Among 9 films with (100) faces, the one with an ionisation energy of 5.669 eV is to be found, to within 0.060 eV. The candidates are calculated one at a time in VASP 6.6.1 with r2SCAN.

The table below gives the band gap for each candidate, as obtained in earlier calculations.

```json
[
  {"candidate": "BaClF(100)", "crystal structure": "P4/nmm", "film": "8.7 Å", "band gap (eV)": 5.894},
  {"candidate": "CdAg2SiS4(100)", "crystal structure": "I-42m", "film": "8.3 Å", "band gap (eV)": 0.507},
  {"candidate": "Ga6Sb2AsP3(100)", "crystal structure": "C2", "film": "12.3 Å", "band gap (eV)": 1.102},
  {"candidate": "BPS4(100)", "crystal structure": "I-4", "film": "13.2 Å", "band gap (eV)": 2.423},
  {"candidate": "KNa2AsO4(100)", "crystal structure": "I-42m", "film": "11.5 Å", "band gap (eV)": 3.959},
  {"candidate": "Ag2S3(100)", "crystal structure": "Fdd2", "film": "12.0 Å", "band gap (eV)": 1.284},
  {"candidate": "Cd5Se2S3(100)", "crystal structure": "I-4m2", "film": "6.3 Å", "band gap (eV)": 1.932},
  {"candidate": "ZnSiN2(100)", "crystal structure": "Pna2_1", "film": "7.9 Å", "band gap (eV)": 2.447},
  {"candidate": "Si4SnC(100)", "crystal structure": "Imm2", "film": "3.6 Å", "band gap (eV)": 1.174}
]
```

Earlier results for films with (100) faces show that those with a larger band gap mostly have a higher ionisation energy. This is used to guide the choice of the next candidate.

A value of 6.604 eV is obtained for BaClF(100), the first candidate. The result lies above the target. For this reason ZnSiN2(100) is taken next, as its band gap is smaller (2.447 eV). A value of 5.695 eV is obtained. The target, 5.669 eV, is met within the tolerance, so the search ends with this crystal after two runs.